### Selecting crystals that contain arsenic by their volume per atom

The aim was to find which of 17 crystals that contain arsenic has a volume per atom of 13.6 Å³, within 0.8 Å³. Candidates were calculated one after another using SevenNet-0 in SevenNet 0.13.0. Each candidate is listed below with its known mean atomic mass.

```json
[
  {"candidate": "Hf2Ru2AsP (P-6)", "mean atomic mass (u)": 111},
  {"candidate": "Ba2TaAsO6 (P4/mmm)", "mean atomic mass (u)": 63},
  {"candidate": "LaMnFeIr2As12 (P-1)", "mean atomic mass (u)": 90},
  {"candidate": "GaIn4Bi3As2 (I-4m2)", "mean atomic mass (u)": 131},
  {"candidate": "Na6AsPO8 (P23)", "mean atomic mass (u)": 23},
  {"candidate": "Sr3As2O8 (R-3m)", "mean atomic mass (u)": 42},
  {"candidate": "Mg2SiSnAs4 (I-4)", "mean atomic mass (u)": 62},
  {"candidate": "GaInAsN (I2_12_12_1)", "mean atomic mass (u)": 68},
  {"candidate": "InPbAsSe (R3m)", "mean atomic mass (u)": 119},
  {"candidate": "In4As3P (Cm)", "mean atomic mass (u)": 89},
  {"candidate": "Al3Ga5Sb4AsN3 (P3m1)", "mean atomic mass (u)": 65},
  {"candidate": "In4Sb2AsP (Pm)", "mean atomic mass (u)": 101},
  {"candidate": "VMnAs2 (P-3m1)", "mean atomic mass (u)": 64},
  {"candidate": "NbVAsP (Imm2)", "mean atomic mass (u)": 62},
  {"candidate": "BaRu2As2 (I4/mmm)", "mean atomic mass (u)": 98},
  {"candidate": "AlGa3SbAs3 (Pm)", "mean atomic mass (u)": 73},
  {"candidate": "Ta5As6 (P6_3/mcm)", "mean atomic mass (u)": 123}
]
```

The search is guided by a trend seen in earlier results for crystals that contain arsenic. In these, a higher mean atomic mass is mostly accompanied by a larger volume per atom.

1. Al3Ga5Sb4AsN3 was calculated first and gave a volume per atom of 21.2 Å³.
2. With the result above the target, we turned to Na6AsPO8, whose mean atomic mass of 23 u is lower. It yielded 14.0 Å³.

The target was reached with Na6AsPO8, at 14.0 Å³.